The aim is to identify, among 12 crystals of space group P-1, one with a band gap of 3.7 eV (within 0.1 eV), calculating candidates one after another with PBEsol in GPAW 26.7.0. For every crystal, the structure entering these calculations had first been relaxed with PBE.

The mean atomic mass is already known for every candidate and is listed below.

| candidate | mean atomic mass (u) |
|---|---|
| TiTlAsSe5 | 90.25 |
| CoCuAs2P2 | 55.71 |
| Na4TeO5 | 29.96 |
| Li2BiAsF12 | 32.86 |
| ZrHfCoP | 89.91 |
| MnAlO3 | 25.98 |
| CaAs2H4O8 | 21.46 |
| MgWH2O5 | 32.24 |
| Y2TaNbO8 | 48.30 |
| MnCuO2 | 37.62 |
| RuP4 | 44.99 |
| Hg2B2O5 | 55.87 |

Since, for crystals of space group P-1, a higher mean atomic mass has mostly been found together with a smaller band gap, this trend served as a guide for the choice.

First in line is Li2BiAsF12, yielding 2.6 eV.

Since the value falls short, a candidate with a lower mean atomic mass comes next. That is CaAs2H4O8 (21.46 u), which gives 3.7 eV.

Because this result lies within the tolerance, this crystal is the one sought, identified after two runs.